Identifying a crystal of suitable surface energy among films that contain indium

This section searches 9 films that contain indium for a surface energy of 1.273 J/m², with a tolerance of 0.040 J/m². Each candidate is calculated in turn with SevenNet-l3i5+D3(BJ) using SevenNet 0.13.0. For each candidate, the mean nearest-neighbour distance is known from earlier calculations and is given below.

```json
[
  {"candidate": "InCuO2(11-20)", "crystal structure": "P6_3/mmc", "film": "6.6 Å", "mean nearest-neighbour distance (Å)": 1.90},
  {"candidate": "InCuSe2(110)", "crystal structure": "I-42d", "film": "4.2 Å", "mean nearest-neighbour distance (Å)": 2.44},
  {"candidate": "NbInO4(001)", "crystal structure": "P2/c", "film": "7.8 Å", "mean nearest-neighbour distance (Å)": 1.95},
  {"candidate": "Al2In3As3P2(11-20)", "crystal structure": "R3m", "film": "8.3 Å", "mean nearest-neighbour distance (Å)": 2.47},
  {"candidate": "In2O3(0001)", "crystal structure": "R-3c", "film": "9.7 Å", "mean nearest-neighbour distance (Å)": 2.10},
  {"candidate": "ScInO3(0001)", "crystal structure": "R-3", "film": "14.5 Å", "mean nearest-neighbour distance (Å)": 2.08},
  {"candidate": "GaInS3(11-20)", "crystal structure": "R3c", "film": "9.5 Å", "mean nearest-neighbour distance (Å)": 2.33},
  {"candidate": "AlIn2SbAs2(100)", "crystal structure": "Imm2", "film": "4.3 Å", "mean nearest-neighbour distance (Å)": 2.60},
  {"candidate": "InN(10-10)", "crystal structure": "wurtzite", "film": "6.1 Å", "mean nearest-neighbour distance (Å)": 2.09}
]
```

Among films that contain indium, a larger mean nearest-neighbour distance mostly goes with a smaller value of surface energy, according to earlier results. The search makes use of this. The search starts with Al2In3As3P2(11-20), whose surface energy comes out as 0.792 J/m². To raise the value, the next candidate is In2O3(0001), with a smaller mean nearest-neighbour distance of 2.10 Å. Its result is 1.298 J/m². This is the crystal that was looked for, and the search ends.